### Finding the shear strain between [1-100] and [0001] at which BiFeO3 (R3c) reaches a target mean nearest-neighbour distance

We sought the shear strain between [1-100] and [0001] at which the mean nearest-neighbour distance of BiFeO3 (R3c) reaches 1.999 Å, within 0.001 Å, using PBEsol calculations in VASP. Only the settings 0, +2.25, +4.5 and +6.75 % are accessible in the present set of runs.

At 0 %, the initial calculation yields 2.011 Å.

+2.25 % was tried next, because the first run, made at the end of the range of settings, gave a value that was too high and left candidates on one side only. It gave 2.008 Å.

Continuing beyond the previous setting to +4.5 % gives 2.004 Å.

At +6.75 %, the setting closest to the linear estimate of +7.3 %, the result is 1.999 Å.

The result agrees with the target of 1.999 Å within the tolerance, so the search stopped here.